## Finding the share of Sr replaced by Ca that gives SrO (rock salt) the transverse speed of sound I want

To find the share of Sr replaced by Ca at which SrO (rock salt) has a transverse speed of sound of 4.289 km/s (within 0.070 km/s), I ran a series of PBEsol calculations with VASP. The calculations can only be done at 0, 25, 50, 75 and 100 %, not at values in between.

A first calculation at 0 % comes out at 3.433 km/s. The first run used the setting at the very end of the range, and its result was too low, so the search continued with the settings on the only side left, beginning with 50 %. It gave 3.962 km/s.

A straight line through the last two runs reaches the target at about 81 %. The nearest available setting is 75 %, which gives 4.337 km/s. That meets the target within the tolerance, so we can stop here.